The question addressed was at which biaxial strain in the (0001) plane the maximum zone-centre phonon frequency without LO shift of GaN (wurtzite) attains 853.9 cm⁻¹, within 2.0 cm⁻¹. It was answered by Stillinger-Weber calculations performed with LAMMPS. Runs are available at 0, +1.2, +2.4 and +3.6 % only.

The first run, at 0 %, gave 866.6 cm⁻¹.

A value above the target was obtained in the first run, which used a setting at one end of the range. The search is therefore continued on the one remaining side, with +1.2 %. The result is 854.9 cm⁻¹. This lies within the tolerance, and the search is ended.